## Finding the thickness of a film with (100) faces that gives ZrCo2Si2 (I4/mmm) a set mean nearest-neighbour distance

At which thickness of a film with (100) faces does the mean nearest-neighbour distance of ZrCo2Si2 (I4/mmm) reach 2.3417 Å, within 0.0020 Å? PET-OMat-S calculations in UPET answer this. Runs can be done only at 3.7, 5.6, 7.4 and 9.3 Å.

Starting point: 9.3 Å, giving 2.3506 Å.

Since the first run, at an extreme setting, came out too high, the search can only move in one direction. 5.6 Å is next and yields 2.3422 Å. That meets the target 2.3417 Å within the tolerance. Search complete after two runs.